For CoSi2 (fluorite), the biaxial strain in the (110) plane was sought at which the calculated density equals 5.103 g/cm³ within 0.006 g/cm³. All runs used SCAN+rVV10 in VASP. Only the settings 0, +1, +2 and +3 % were accessible in the calculations.

The search begins at 0 %, where the result is 5.150 g/cm³.

It is known that stretching a crystal usually lowers its density. With the current value too high, +1 % is chosen next and yields 5.100 g/cm³.

That is close enough to 5.103 g/cm³, and the search concludes after two runs.